Sought here is a crystal among 13 crystals that contain antimony with a shear modulus of 73.73 GPa, within 2.00 GPa. Values come from MACE-MPA-0+D3(BJ) in MACE, one candidate at a time. From earlier calculations, each candidate has a known mean nearest-neighbour distance:

```
candidate          mean nearest-neighbour distance (Å)
AlGa2Sb3 (P3m1)                                 2.6514
Ga2In4Sb3P3 (Cm)                                2.5324
TaNbSb2 (Imm2)                                  2.7779
GaInSb2 (P-4m2)                                 2.7068
NaSbTeSe (P2/m)                                 2.9686
Bi5SbTe8S (Cm)                                  3.0174
TaSbO4 (Cmmm)                                   2.0457
CuSbPBr (P3m1)                                  2.5648
Al4SbAs2P (P3m1)                                2.4382
Bi3SbTe5Se (Cm)                                 3.0227
Ga4SbAsP2 (P-42m)                               2.4220
GaAlSb2 (P-4m2)                                 2.6537
Ba2GdSbO6 (Fm-3m)                               2.2324
```

Guiding the choice is a trend from earlier results for crystals that contain antimony: those with a larger mean nearest-neighbour distance mostly have a lower shear modulus.

The first candidate is Al4SbAs2P, and its shear modulus comes out as 33.30 GPa.

Since the result falls short of the target, Ba2GdSbO6 follows, with a smaller mean nearest-neighbour distance of 2.2324 Å, and yields 74.32 GPa.

This crystal is the one sought, matching 73.73 GPa. The search ends after two runs.